Which of the crystals of four elements has the desired Debye temperature?

The task is to find, among 13 crystals of four elements, one whose Debye temperature equals 789.79 K to within 10.00 K. Candidates are calculated one after another with HSE06, using VASP. Previous calculations have established the volume per atom of all the candidates, which are summarised in the table below.

| candidate | structure | volume per atom (Å³) |
|---|---|---|
| Cd4TeSeS2 | I-4 | 28.6 |
| Al4GaAs3N2 | I-4m2 | 17.1 |
| NbAlPb2O6 | Fm-3m | 12.0 |
| GaBiSO6 | P312 | 11.2 |
| InCdPS | R3m | 25.6 |
| Ga2CuAgSe4 | I-4 | 23.6 |
| CaMg2AsP | P3m1 | 22.4 |
| ScCdPS | R3m | 25.7 |
| Mg2AlAgSe4 | I-42m | 25.5 |
| Mg2Al3GaO8 | R-3m | 9.7 |
| GaWBiO6 | P312 | 12.7 |
| Al4GaAs3P2 | I-4m2 | 21.8 |
| AlCd2AgTe4 | I-42m | 33.1 |

In crystals of four elements, as earlier calculations show, a larger volume per atom mostly coincides with a lower Debye temperature. The search takes this tendency as its guide. Calculated first, AlCd2AgTe4 has a Debye temperature of 178.14 K. The result falls short of the target, and the search turns to a smaller volume per atom. The choice is Mg2Al3GaO8, at 9.7 Å³, which yields 784.12 K. This is the crystal the search was meant to find, and it took two runs to reach it.